Finding the strain along [100] under uniaxial stress that gives HfWO5 (Pm) a target volume per atom

We search for the strain along [100] under uniaxial stress that sets the volume per atom of HfWO5 (Pm) to 13.73 Å³ within 0.01 Å³. Each run uses PET-OMAD-S in UPET. Calculations are available only at 0, +0.75, +1.5 and +2.25 %.

We begin with 0 %, which gives 13.61 Å³.
The result to date is too low. The next step follows from the fact that stretching a crystal usually gives it more volume. Setting +0.75 % gives 13.65 Å³.
The last two runs define a straight line. This line meets the target at about +2.25 %. We use +2.25 %, the nearest available setting, and obtain 13.73 Å³.
With this result inside the tolerance, the search stops.